Formation energy across crystals that contain titanium: looking for a match

Question for this entry: which of the 12 crystals that contain titanium reaches a formation energy of -0.41 eV/atom (within 0.05 eV/atom)? Each candidate gets its own PET-MAD-S 1.6 calculation in UPET. Here is the volume per atom of each candidate, as known from earlier work:

| candidate | structure | volume per atom (Å³) |
|---|---|---|
| Zr2Ti3 | Cm | 19.96 |
| Cs2TiAg2S4 | P4_2/mcm | 27.98 |
| TiNb3N4 | Pm-3m | 10.50 |
| Ti6NbN7 | R-3m | 9.71 |
| TiTaSi2 | Pm | 15.27 |
| TiVSi4 | C2/m | 13.36 |
| TiAs | rock salt | 17.35 |
| KTiCuN2 | P-4m2 | 16.00 |
| TiCu | P4/nmm | 14.14 |
| Ti2ZnCdSe2C2 | Pmm2 | 18.49 |
| TiNb5N6 | P-6m2 | 10.51 |
| TiSiN2 | R-3m | 8.57 |

I go by a trend among crystals that contain titanium: a larger volume per atom usually comes with a higher formation energy. Candidate 1 is TiCu. Result: -0.15 eV/atom. Above target. Next candidate: TiNb3N4, volume per atom 10.50 Å³, which is smaller. It gives -1.34 eV/atom. A straight line through the last two results puts the target at a volume per atom of about 13.34 Å³. Among those left, TiVSi4 comes nearest (13.36 Å³), and it gives -0.43 eV/atom. Close enough to -0.41 eV/atom. This is the one.